We search 11 crystals that contain phosphorus for one whose density equals 3.06 g/cm³ within 0.10 g/cm³. Each candidate in turn gets a calculation with PBE in VASP 6.6.1. The known mean atomic mass of all candidates appears in the following table.

\begin{tabular}{lr}
\hline
candidate & mean atomic mass (u) \\
\hline
In3BiP2 (P3m1) & 102.6 \\
PC (I4mm) & 21.5 \\
Si4P (P-1) & 28.7 \\
Ge5P (P-62m) & 65.7 \\
Ga2P (P6\_3/mmc) & 56.8 \\
BP2 (I4/mmm) & 24.3 \\
ScIn3SbP (P4/mmm) & 90.4 \\
ScB2P3 (P4/mmm) & 26.6 \\
Al3BP2 (P4/mmm) & 25.6 \\
Lu2AsP (P4/mmm) & 114.0 \\
B4Sb3P (P-4m2) & 54.9 \\
\hline
\end{tabular}

Among crystals that contain phosphorus, a higher mean atomic mass mostly goes with a higher density, as earlier results show. The search uses this to choose its candidates. A first calculation for BP2 yields 2.84 g/cm³. Since the value is too low, we choose Si4P, with a higher mean atomic mass of 28.7 u. The calculation gives 3.00 g/cm³. This value meets the target of 3.06 g/cm³, so the search has found its crystal.